Runs with CHGNet 0.3.0 in the chgnet package determine at which biaxial strain in the (11-20) plane the strain normal to the plane of W4Mo3N7 (P-6m2) equals 2.0 %, within 0.4 %. The available runs cover -2.4, -1.2, +1.2 and +2.4 % and no other settings.

We start at +1.2 % and obtain -1.8 %. The value so far is too low. Since a crystal that is stretched in a plane usually gets thinner across it, the search moves to -2.4 %, which gives 3.6 %. From a linear estimate on the last two points, the target lies at about -1.3 %. The run at the nearest setting, -1.2 %, gives 1.7 %. With the result inside the tolerance around the target of 2.0 %, the search finishes after three runs.